**Finding the pressure that gives CaMg2Sb2 (P-3m1) a target change in volume per atom**

The goal is a change in volume per atom of -10.346 %, within 0.400 %, for CaMg2Sb2 (P-3m1), and the setting we vary is the pressure. All runs use PBEsol in SIESTA 5.4.2. Runs are only possible at the following settings: 2, 4, 6 and 8 GPa.

At 4 GPa, the first calculation yields -7.398 %. Because the result is too high and the trend is not yet known, a second calculation follows at 6 GPa, with -10.284 %. That is close enough to the target of -10.346 %, and no further runs are needed.